To find which of 12 crystals of two elements has a band gap of 1.0 eV within 0.1 eV, I calculated the band gap for one candidate at a time with PBEsol in Quantum ESPRESSO. The crystal structures were relaxed beforehand with rev-vdW-DF2, not with the method used for these values.

The mean atomic mass of each candidate, known in advance, is listed here.

| candidate | mean atomic mass (u) |
|---|---|
| WTe2 (P6_3/mmc) | 146.3 |
| BN (P6_3/mmc) | 12.4 |
| Sn5O6 (P2_1/c) | 62.7 |
| SiC (wurtzite) | 20.0 |
| BSb (Fmm2) | 66.3 |
| GeS (Pnma) | 52.3 |
| BaO (rock salt) | 76.7 |
| PbS (Cmcm) | 119.6 |
| PbO (Pbcm) | 111.6 |
| SiC (P-6m2) | 20.0 |
| SiC (zinc blende) | 20.0 |
| PbO (P4/nmm) | 111.6 |

Looking at earlier results for crystals of two elements, the ones with a higher mean atomic mass mostly show a smaller band gap, so the mean atomic mass serves as a guide in the choice.

1. First up is WTe2, with a band gap of 0.7 eV.
2. Too low. A lower mean atomic mass should help, so PbS is next, with a mean atomic mass of 119.6 u, and it gives 1.0 eV.

So this crystal is the one, found after two runs.